For ZrHfN2 (C2/m), the share of N replaced by O is varied until the lattice parameter a reaches 10.705 Å, within 0.002 Å. Each value comes from PET-OMat-S in UPET. Only the settings 0, 6.25, 12.5 and 25 % are available for runs.

Starting at 12.5 %, the result is 10.711 Å.

The value is too high. With a single point the direction is unclear, so we try 25 %, which gives 10.743 Å.

That moved away from the target. We turn around and run at 6.25 %, which gives 10.706 Å.

That is close enough to the target of 10.705 Å, and no further runs are needed.